The goal is a volume per atom of 15.00 Å³, to within 0.90 Å³, among 11 crystals of space group Pm. Candidates are calculated one after another with PBE in VASP 6.6.1. The mean atomic mass of each candidate is already known:

| candidate | mean atomic mass (u) |
|---|---|
| Co2NiPdSi3Ge | 55.0 |
| V3B3N8 | 21.2 |
| CaZnCd2O4 | 49.3 |
| YScGaN3 | 40.9 |
| VNi3Si3Ge | 48.0 |
| MgMnTeO | 55.7 |
| Cs2SnPbBr3Cl3 | 93.8 |
| Cu3Ag3Sn2 | 94.0 |
| Al7BN8 | 19.5 |
| MgCdHg2Te3S | 119.1 |
| Al6SbAs2P3 | 43.9 |

The mean atomic mass serves as a guide here, since earlier results for crystals of space group Pm show that a higher mean atomic mass mostly comes with a larger volume per atom.

Starting with VNi3Si3Ge, the volume per atom comes out at 12.94 Å³.

The result is below the target. We move to a higher mean atomic mass and take Co2NiPdSi3Ge (55.0 u), which gives 13.04 Å³.

Since that is too low, MgMnTeO, with a higher mean atomic mass of 55.7 u, is next. Result: 17.14 Å³.

Outcome after three runs: no hit. The expected range for the mean atomic mass is 55.0 u to 55.7 u, and no candidate left untried lies in it. The value for Co2NiPdSi3Ge came closest, at 13.04 Å³.